At which share of B replaced by Ga does the mean nearest-neighbour distance of BN (P-6m2) reach 1.730 Å, to within 0.020 Å? Calculations with rev-vdW-DF2 in VASP 6.6.1 can answer that. The search is confined to 0, 33.3, 66.7, 83.3 and 100 %, as these are the only settings at which runs can be made.

Starting at 66.7 %, the calculation gives 1.588 Å. Since the result falls short and one run cannot tell the direction, another run at 0 % is made. The result is 1.449 Å.

Moving that way only made things worse. On the other side, at 100 %, the value is 1.858 Å. Since 66.7 % and 100 % bracket the target, 83.3 %, which lies between them, comes next. The result is 1.722 Å. Close enough: the search is complete.